The aim is a density of states near the Fermi level of 1.098 states/eV per atom for YNi5 (P6/mmm), within 0.020 states/eV per atom, by changing the share of Ni replaced by Pt. Each setting was calculated with PBEsol, using Quantum ESPRESSO. One thing to be aware of is that the setting cannot be varied freely. Runs are possible at 0, 60, 80 and 100 % and at no other values.

I started at 100 %, which gives 0.676 states/eV per atom.

Starting at an extreme setting has a useful consequence here: the value was too low, so every remaining candidate lies on the same side. The next run used 80 % and returned 0.802 states/eV per atom.

A linear estimate from the last two runs suggests 33 %. I ran the nearest available setting, 60 %, and got 0.926 states/eV per atom.

Moving in the same direction was correct but did not go far enough. At 0 %, further along, the value is 1.084 states/eV per atom.

That is within the tolerance, so the search stops here.